Search over share of Br replaced by Cl for a specified density of CsLiBr2 (P4/nmm)

Target for this series: a density of 3.27 g/cm³ for CsLiBr2 (P4/nmm), within 0.03 g/cm³, by adjusting the share of Br replaced by Cl. Calculations are done with PBE in GPAW 26.7.0. Only the settings 0, 25, 50, 75 and 100 % were available for the calculations.

At 100 %, the result was 2.98 g/cm³. Since the first run already sat at the end of the range and fell short of the target, the only settings left to test are on the opposite side. Setting 75 % was taken next and gave 3.14 g/cm³.

According to a linear estimate based on the last two runs, the target lies at about 55 %. The nearest possible setting is 50 %, and it gave 3.28 g/cm³. The result agrees with the target of 3.27 g/cm³ within the tolerance, so no further runs are needed. The search took three runs.